Tuning the band gap of BaO (rock salt) by share of Ba replaced by Sr

Goal: a band gap of 2.332 eV for BaO (rock salt), within 0.050 eV, set by share of Ba replaced by Sr. All runs are SCAN calculations in GPAW. The calculations used structures previously relaxed with r2SCAN. Only the following settings are available for runs: 0, 25, 50, 75 and 100 %.

A first calculation at 100 % yields 3.805 eV.

The first run already used a setting at the end of the range, and its value came out too high. That leaves only the settings on one side of it, so the next run uses 50 %. It gives 2.578 eV.

The step moved toward the target but fell short, so 25 % is next: 2.459 eV.

Not far enough yet. A run further on, at 0 %, gives 2.329 eV.

The result lies within the tolerance, and no further runs are needed.

By interpolation, the setting for exactly 2.332 eV is about 0.6 %.